At which strain along [0001] under uniaxial stress does the density of states near the Fermi level of CoPdSeO (R3m) hit 0.74 states/eV per atom, within 0.01 states/eV per atom? We find out by running PBEsol calculations in GPAW. For this study, runs are limited to -1.5, -0.75, 0, +0.75 and +1.5 %, with nothing in between.

Our first run is at −1.5 %. It comes out at 0.63 states/eV per atom.

The starting run used an end-of-range setting, and the result undershot. Only one side is left to try, so −0.75 % comes next, with a result of 0.67 states/eV per atom.

A straight line through the last two runs reaches the target at about +0.56 %. The nearest available setting is +0.75 %, which gives 0.75 states/eV per atom.

That result is within the tolerance, which wraps up the search after three runs.

All of the runs mentioned so far are summarised below, in the sequence in which they were made.

\begin{tabular}{lr}
\hline
strain (\%) & DOS within 0.2 eV of the Fermi level (states/eV per atom) \\
\hline
-1.5 & 0.63 \\
-0.75 & 0.67 \\
0.75 & 0.75 \\
\hline
\end{tabular}